**A wanted work function among films with (11-20) faces that contain carbon**

Question: which of 12 films with (11-20) faces that contain carbon reaches a work function of 4.189 eV, within 0.050 eV? I answer it one calculation at a time, with PBEsol in GPAW 26.7.0.

Each candidate's mean nearest-neighbour distance, taken from earlier calculations, is shown below.

| candidate | crystal structure | film | mean nearest-neighbour distance (Å) |
|---|---|---|---|
| TiNb4AlC2(11-20) | P-6m2 | 4.6 Å | 2.247 |
| Si3C(11-20) | P3m1 | 11.8 Å | 2.001 |
| SiGeC(11-20) | P3m1 | 5.0 Å | 1.962 |
| K2Sn2TeC(11-20) | P3m1 | 5.7 Å | 2.631 |
| NbGaC2(11-20) | P-3m1 | 8.8 Å | 2.013 |
| TiMoC2(11-20) | R-3m | 6.1 Å | 2.050 |
| ZrTiC2(11-20) | R-3m | 8.0 Å | 2.141 |
| MoC(11-20) | WC type | 10.1 Å | 2.123 |
| TiTaC(11-20) | R3m | 6.2 Å | 2.077 |
| V2C(11-20) | CdI2 type | 7.2 Å | 1.976 |
| TaSiC2(11-20) | R3m | 8.0 Å | 1.905 |
| Ta2AlC(11-20) | R-3m | 9.2 Å | 2.298 |

For films with (11-20) faces that contain carbon, I know from earlier results that the work function is mostly smaller when the mean nearest-neighbour distance is larger. I pick candidates accordingly.

First candidate: SiGeC(11-20). Result: 4.898 eV. Too high. Moving to a larger mean nearest-neighbour distance, the next choice is ZrTiC2(11-20) (2.141 Å), which yields 3.751 eV. The last two results, joined by a straight line, point to a mean nearest-neighbour distance of about 2.073 Å. I pick TiTaC(11-20), at 2.077 Å, and get 3.420 eV. The rule of thumb fails for TiTaC(11-20): its result moved away from the target. The mean nearest-neighbour distance alone is not enough. I continue. Since the result is too low, Si3C(11-20) is chosen next for its smaller mean nearest-neighbour distance of 2.001 Å. The result is 4.609 eV. A linear estimate gives a mean nearest-neighbour distance of about 2.028 Å. Among the remaining candidates, NbGaC2(11-20) is closest with 2.013 Å. It gives 4.291 eV. That is above the target. Next is TiMoC2(11-20), with a larger mean nearest-neighbour distance of 2.050 Å. Result: 4.194 eV. That matches 4.189 eV, so the search ends here.